This entry determines, by PBE calculations in SIESTA, the pressure at which ZnHgS2 (R3m) attains a lattice parameter a of 3.9290 Å within 0.0070 Å. Only the settings 0, 2, 4 and 6 GPa are open to calculation.

I start at 4 GPa and obtain 3.9657 Å. So far the result is too high. It is known that pressure usually shortens the lattice parameters. This points me to 6 GPa, and that run gives 3.9255 Å. This is within the tolerance, so I stop here.